The task was to find the strain along [001] under uniaxial stress at which the volume per atom of TaBiO4 (I4_1/amd) reached 15.547 Å³, within 0.008 Å³. This was determined with PBEsol calculations in VASP 6.6.1. Only the settings -3, -2, -1 and 0 % were available for runs.

The starting point was 0 %. The result was 15.652 Å³. Because stretching a crystal usually gives it more volume, and because the value so far was too high, the search continued with -1 %. This run gave 15.596 Å³. A straight-line estimate through the last two results gave roughly -1.9 %. Rounded to the nearest available setting, -2 %, this yielded 15.542 Å³. The tolerance was met, and the search ended here.